**Identifying a crystal with a given transverse speed of sound among crystals of three elements**

Which of 10 crystals of three elements has a transverse speed of sound of 2.33 km/s (tolerance 0.08 km/s)? Candidates are evaluated sequentially with PET-OMAD-S+D3(BJ) in UPET. For each candidate, the volume per atom is available from earlier calculations and is given in the table below.

| candidate | volume per atom (Å³) |
|---|---|
| TaNb3P4 (Cc) | 15.01 |
| LaOF (R-3m) | 16.03 |
| In5As2P3 (Imm2) | 25.71 |
| TiSnO4 (Cmmm) | 11.09 |
| AlIn2As3 (P3m1) | 25.59 |
| Sc3Ga2N5 (C2/m) | 10.27 |
| Al7Sb2As5 (R3m) | 23.83 |
| Ga5As2P3 (Imm2) | 20.47 |
| Ga3AlN4 (P3m1) | 10.96 |
| ScGa5N6 (P3m1) | 11.62 |

Earlier results for crystals of three elements show that a larger volume per atom mostly accompanies a lower transverse speed of sound. This trend guides the choice of candidates. The first candidate, Ga3AlN4, gives a transverse speed of sound of 4.33 km/s. Since the result is too high, the next candidate has a larger volume per atom. AlIn2As3, with 25.59 Å³, gives 2.29 km/s. The target of 2.33 km/s is met by AlIn2As3, with 2.29 km/s, after two runs in total.